# Searching crystals that contain aluminium for a chosen transverse speed of sound

Among 12 crystals that contain aluminium, one with a transverse speed of sound of 1.67 km/s, within 0.10 km/s, is wanted. The calculations are done with PET-OMat-S in UPET, candidate by candidate. The table below collects the volume per atom of the candidates, taken from earlier calculations.

| candidate | volume per atom (Å³) |
|---|---|
| Ti3Al3Ru2 (Pmm2) | 15.08 |
| TiAlNi2 (Heusler) | 12.75 |
| Al8FeRuOs2 (Pm) | 13.94 |
| Al2CoNiO6 (R3) | 9.06 |
| NbCr2Al2MoC2 (P3m1) | 12.72 |
| MgAl4CoO8 (F-43m) | 9.76 |
| AlInAg2Se4 (P2_1) | 27.52 |
| TaAlRu2 (Heusler) | 14.78 |
| AlInCoCu (P4mm) | 14.35 |
| HfTi2AlN (Cmcm) | 14.93 |
| NbCr2AlS6 (R3) | 17.95 |
| Al7Pt (R-3m) | 16.19 |

In earlier results for crystals that contain aluminium, the volume per atom and the transverse speed of sound mostly move in opposite directions, so a larger volume per atom points to a lower transverse speed of sound. This guides the choice.

1. A first calculation for Al8FeRuOs2 gives 3.31 km/s.
2. Since the result is above the target, we look for a larger volume per atom. NbCr2AlS6, at 17.95 Å³, gives 3.52 km/s.
3. The result for NbCr2AlS6 moved away from the target, against the rule of thumb. So the volume per atom is not all that counts. The search goes on. Since the result is above the target, we look for a larger volume per atom. AlInAg2Se4, at 27.52 Å³, gives 1.61 km/s.

That is close enough to 1.67 km/s, and the search among the crystals is complete.